Goal: a band gap of 5.06 eV ± 0.20 eV among 12 crystals that contain chlorine. Candidates are calculated one by one (PBE, FLEUR MaX-R8.1). All structures had been relaxed with PBEsol first. The table gives the known mean atomic mass for every candidate.

```
candidate                  mean atomic mass (u)
RbKPtCl6 (F-43m)                             59
KCdCl3 (cubic perovskite)                    52
RbSn2PCl6 (P4/mmm)                           57
ZrCl2 (fluorite)                             54
La2BrCl5 (Pm)                                67
LiTl2BiCl6 (P4/mmm)                          84
AgCl (rock salt)                             72
LiCl (wurtzite)                              21
Rb2PtCl6 (Fm-3m)                             64
Hf4Si4P2ICl (I4mm)                           88
AgCl (zinc blende)                           72
K3NaCl4 (Pm-3m)                              35
```

Earlier results for crystals that contain chlorine show that those with a higher mean atomic mass mostly have a smaller band gap. This guides the choice. The first candidate is RbSn2PCl6, with a band gap of 0.00 eV. Too low, hence LiCl, with mean atomic mass 21 u, which is lower. It gives 6.06 eV. A linear estimate places the target near a mean atomic mass of 27 u. Of the remaining candidates, K3NaCl4 (35 u) is closest and yields 4.94 eV. K3NaCl4 meets the target with 4.94 eV, after three runs.